### Formation energy among crystals of four elements

This entry seeks, among 13 crystals of four elements, one with a formation energy of −1.1548 eV/atom, within 0.1000 eV/atom. The formation energy is calculated for one candidate at a time with PBEsol in VASP. Each candidate's mean atomic mass, known beforehand, is given in the following table.

| candidate | mean atomic mass (u) |
|---|---|
| AlGa6As4P3 (R3m) | 59.9 |
| Zn2Hg2SeS3 (R3m) | 88.4 |
| Mg3CdSe2S2 (Cmm2) | 50.9 |
| Ni5Ru2Si2Ge2 (P3m1) | 63.4 |
| FeNiC2O6 (R-3) | 23.5 |
| Sc3Al2BN6 (C2/m) | 23.6 |
| TaNbO4F2 (Pmmm) | 47.0 |
| CdCu2GeS4 (Aem2) | 55.0 |
| GaHgSbS (R3m) | 106.0 |
| SrAl2SnO6 (R32) | 35.6 |
| Mn2PtRuSb2 (Pmn2_1) | 108.3 |
| Tl2CdSnSb4 (Cm) | 140.9 |
| RbTiCuN2 (P-4m2) | 45.0 |

Earlier results for crystals of four elements show that those with a higher mean atomic mass mostly have a higher formation energy. This guides the choice among the candidates. The search opens with GaHgSbS, whose formation energy comes out as −0.2097 eV/atom. Too high a value calls for a lower mean atomic mass. The candidate Ni5Ru2Si2Ge2, with 63.4 u, is calculated next and gives −0.3245 eV/atom. Since the result exceeds the target, SrAl2SnO6 follows, its mean atomic mass being lower at 35.6 u. The result is −2.5692 eV/atom. On a straight line through the previous two results, the target falls at a mean atomic mass of about 53.1 u. Next is CdCu2GeS4 (55.0 u), giving −0.4181 eV/atom. Joining the two latest results by a straight line points to a mean atomic mass of roughly 48.4 u. TaNbO4F2, with 47.0 u, is nearest among those left and yields −2.8585 eV/atom. From a linear estimate the target lies near a mean atomic mass of 52.6 u. Among the candidates left, Mg3CdSe2S2 at 50.9 u is closest. It returns −1.1260 eV/atom. Here the crystal that was looked for is found, and no further candidates are needed.